Which pressure gives SrSiSb (R3) a lattice parameter c of 11.5521 Å, to within 0.0070 Å? PET-MAD-S 1.6 runs in UPET settle this. Runs are possible only at the following settings: 0, 0.5, 1 and 1.5 GPa.

First run: 0 GPa, giving 11.6044 Å. The result so far is too high. As pressure usually shortens the lattice parameters, the search moves to 0.5 GPa, which yields 11.5663 Å. The last step went the right way but not far enough. The next run, at 1.5 GPa, gives 11.4933 Å. The runs at 0.5 GPa and 1.5 GPa bracket the target. A run at 1 GPa, between them, gives 11.5298 Å. The target 11.5521 Å lies between the results of the neighbouring settings 0.5 GPa and 1 GPa, yet both miss the tolerance. Closest: 0.5 GPa, giving 11.5663 Å. Linear interpolation puts the target at about 0.69 GPa.